### Which crystal fits? A target band gap among crystals of space group Pnma

There are 10 crystals of space group Pnma to choose from. We look for one with a band gap of 2.397 eV, within 0.100 eV. The band gap is calculated with AM05 in SIESTA, one candidate at a time. The crystal structures were relaxed beforehand with PBE. The table below lists the candidates with their known mean atomic mass.

\begin{tabular}{lr}
\hline
candidate & mean atomic mass (u) \\
\hline
ZrPtSi & 105 \\
La2TiO5 & 51 \\
TiO2 & 27 \\
YCrO3 & 38 \\
SiGe & 50 \\
NiSi & 43 \\
Sr2ZnS3 & 56 \\
TiPtSi & 90 \\
HfPtSi & 134 \\
WP & 107 \\
\hline
\end{tabular}

Earlier results for crystals of space group Pnma show a trend. Those with a higher mean atomic mass mostly have a smaller band gap. We use this to choose the next candidate.

First comes HfPtSi. The calculated band gap is 0.000 eV.

The result is below the target. The next candidate should have a lower mean atomic mass. We take Sr2ZnS3, whose mean atomic mass is 56 u. It gives 2.426 eV.

The result is close enough to the target. This crystal is the answer.